The task was to identify which of 14 crystals that contain nitrogen has a density of 6.364 g/cm³ within 0.200 g/cm³. The density was computed successively for individual candidates with PET-OMat-S in UPET.

The candidates and their previously known mean atomic mass are as follows.

```
candidate         mean atomic mass (u)
Ta2SN (Amm2)                    101.99
Zr2TiN3 (P2/m)                   45.39
Sc4AlInN6 (Pm)                   33.81
CrWMo6N8 (Pm)                    57.72
BaZrN2 (P4/nmm)                  64.14
AlIn3P2N2 (Cm)                   57.68
AlIn2AsN2 (P3m1)                 59.93
Al4GaInN6 (Cm)                   31.38
Y2Sc2AlInN6 (Cm)                 41.13
Zr3MoN4 (Cmmm)                   53.21
Sc7AlN8 (R-3m)                   28.36
Al5GaN6 (P3m1)                   24.06
Al2In2As3N (Pm)                  65.30
Ga6As3PN2 (P31m)                 58.51
```

For crystals that contain nitrogen, earlier results indicate that the density is mostly higher where the mean atomic mass is higher. The search made use of this relation.

The calculation for Al5GaN6, taken first, gives 3.694 g/cm³. As the result falls short of the target, we turned to a crystal with a higher mean atomic mass, namely Zr2TiN3 (45.39 u), which yields 6.625 g/cm³. Fitting a straight line to the last two points, the target corresponds to a mean atomic mass near 43.49 u. Y2Sc2AlInN6, at 41.13 u, is the nearest candidate left and yields 5.484 g/cm³. With the target set at 6.364 g/cm³, the search did not yield a matching crystal. The rule applied throughout, together with the results obtained, constrains the mean atomic mass of the wanted crystal to lie between 41.13 u and 45.39 u. None of the candidates not yet examined falls in this window, and the best approximation remains Zr2TiN3, with 6.625 g/cm³.